The search covered 8 crystals of space group C2, and the aim was a formation energy of -2.01 eV/atom, within 0.07 eV/atom. The formation energy was obtained for each candidate in turn with r2SCAN in VASP. Previous calculations supplied the mean nearest-neighbour distance of all candidates, which are set out in the following table.

```json
[
  {"candidate": "Li7Mn4CoO12", "mean nearest-neighbour distance (Å)": 1.950},
  {"candidate": "Zn2Si2As3P", "mean nearest-neighbour distance (Å)": 2.327},
  {"candidate": "Zn2Ge2As3P", "mean nearest-neighbour distance (Å)": 2.386},
  {"candidate": "Zn2Sn2As3P", "mean nearest-neighbour distance (Å)": 2.450},
  {"candidate": "AlIn3Sb2As2", "mean nearest-neighbour distance (Å)": 2.596},
  {"candidate": "YScN2", "mean nearest-neighbour distance (Å)": 2.294},
  {"candidate": "ZrTi2TaSi6Ge2", "mean nearest-neighbour distance (Å)": 2.574},
  {"candidate": "Si3Ge3N8", "mean nearest-neighbour distance (Å)": 1.760}
]
```

The selection was guided by earlier results for crystals of space group C2, in which the formation energy was mostly higher where the mean nearest-neighbour distance was larger. The first crystal calculated was ZrTi2TaSi6Ge2. Its formation energy came out at -0.45 eV/atom. The value lay above the target. The next candidate therefore had a smaller mean nearest-neighbour distance: Li7Mn4CoO12, with 1.950 Å, which gave -2.18 eV/atom. Since the result was too low, the search moved to YScN2, a crystal with a larger mean nearest-neighbour distance of 2.294 Å. Its value was -2.06 eV/atom. With this, the crystal in question had been found, and the search concluded.